For Hf2SiC (R-3m), we search for the biaxial strain in the (0001) plane that brings the strain normal to the plane to −1.8 %, accepting any result within 0.2 %. All runs use PBE in VASP. Runs are available at -2, -1, +1 and +2 % and at no other settings.

At −2 %, the starting point, the calculation yields 2.0 %. The value obtained so far is too high. Since a crystal that is stretched in a plane usually gets thinner across it, the next run uses +1 %, which gives −0.9 %. Fitting a straight line through the last two runs, we expect the target near +1.9 %. The closest setting available is +2 %, and there the result is −1.9 %. The result is close enough to the target of −1.8 %, and no further runs are needed.